### The effective hole mass of crystals that contain tellurium: selection of a crystal with the wanted value

Among 9 crystals that contain tellurium, one with an effective hole mass of 1.03 mₑ within 0.05 mₑ is searched for. Each candidate is calculated in turn with PBE+D3(BJ) using VASP.

The band gap of each candidate is known from earlier calculations and is listed below.

\begin{tabular}{lr}
\hline
candidate & band gap (eV) \\
\hline
Mo2TeSe3 (Pmn2\_1) & 0.71 \\
La4Te3S3 (R3m) & 0.88 \\
W4TeSe7 (P3m1) & 0.68 \\
Bi5SbTe5Se4 (P3m1) & 0.30 \\
Bi2Sb6Te6Se5S (Pm) & 0.33 \\
MgZn2PbTe4 (P-4m2) & 0.77 \\
CuTeBr (Fddd) & 0.79 \\
Sc3BiTe5Se (Cm) & 0.46 \\
ScAlTeSe2 (R3m) & 0.52 \\
\hline
\end{tabular}

Earlier results for crystals that contain tellurium show that those with a larger band gap mostly have a larger effective hole mass. This is used to guide the choice of candidates.

Sc3BiTe5Se is calculated first, giving 0.27 mₑ. This is too low, so a crystal with a larger band gap is taken next: Mo2TeSe3, with 0.71 eV. It gives 1.04 mₑ. This matches 1.03 mₑ within the tolerance, so the search is concluded with this crystal.